This section determines the strain along [100] under uniaxial stress that gives TaP (I4_1md) a volume per atom of 15.713 Å³, within 0.007 Å³, from r2SCAN calculations in VASP. The available settings are limited to -2.4, -1.6, -0.8 and 0 %.

A first run at 0 % gives a value of 15.756 Å³.

So far the result is too high. From physics, stretching a crystal usually gives it more volume. This points to -0.8 %, and the run gives 15.711 Å³. This value is within the tolerance, which ends the search.